## Selecting from crystals of three elements by mean nearest-neighbour distance

Among 13 crystals of three elements, which one has a mean nearest-neighbour distance of 2.47 Å (within 0.03 Å)? We compute candidates singly with CHGNet 0.3.0 in the chgnet package. Each candidate comes with a known mean atomic mass, listed below.

| candidate | structure | mean atomic mass (u) |
|---|---|---|
| NaScO2 | R-3m | 24.99 |
| MgCoF4 | Cmmm | 26.54 |
| WSiO5 | Pmma | 41.70 |
| MnCdTe2 | Pmmm | 105.64 |
| LaRu2Si2 | I4/mmm | 79.44 |
| SiGe3C4 | P-43m | 36.75 |
| In6MoO12 | R-3 | 51.41 |
| Cu2GeS3 | Cc | 49.32 |
| Mg2CdS3 | Cc | 42.87 |
| Ni2CuO3 | P-3m1 | 38.15 |
| TiMnO3 | R3c | 30.16 |
| Ni4SiGe3 | Pm | 60.09 |
| MgZnS2 | P3m1 | 38.45 |

We let earlier results guide the choice: for crystals of three elements, the mean nearest-neighbour distance is mostly larger where the mean atomic mass is higher.

NaScO2 comes first. Its mean nearest-neighbour distance is 2.22 Å.

The result falls short of the target. Next comes Mg2CdS3, whose mean atomic mass is higher at 42.87 u, and it yields 2.48 Å.

With this the target 2.47 Å is reached, and this crystal is our answer. The search uses two runs.